For In2Ge2O7 (C2/m), the aim is a minimum direct gap of 1.958 eV, within 0.004 eV, by adjusting the strain along [001] under uniaxial stress. Each run is calculated with PBE+D3 in CP2K. The calculations start from structures relaxed earlier with PBEsol. No settings other than -2.4, -1.2, 0, +1.2 and +2.4 % were accessible to the calculations.

The search starts at 0 %, which gives 1.987 eV. Since the value is too high and one run leaves the direction open, the next run is at −2.4 %, giving 2.003 eV. The step moved away from the target. On the other side, at +2.4 %, the result is 1.919 eV. The results at 0 % and +2.4 % bracket the target. A run at +1.2 %, between the two, gives 1.959 eV. With this value inside the tolerance, no further runs are needed.